This memo tracks a search: for VCu3Se2S2 (Cmm2), what biaxial strain in the (010) plane brings the minimum direct gap to 1.129 eV within 0.007 eV? Each run uses PBEsol in GPAW. The crystal structures had been relaxed beforehand with r2SCAN. For this study, runs are limited to -2.4, -1.2, 0, +1.2 and +2.4 %, with nothing in between.

The first run, at 0 %, gives 1.244 eV.

Too high so far. One run is not enough to know which way to go, so a second one at +1.2 % follows, giving 1.194 eV.

From the last two runs, a linear estimate lands at about +2.8 %. The closest setting we can use is +2.4 %. Result: 1.131 eV.

Close enough to the target of 1.129 eV, so we are done after three runs.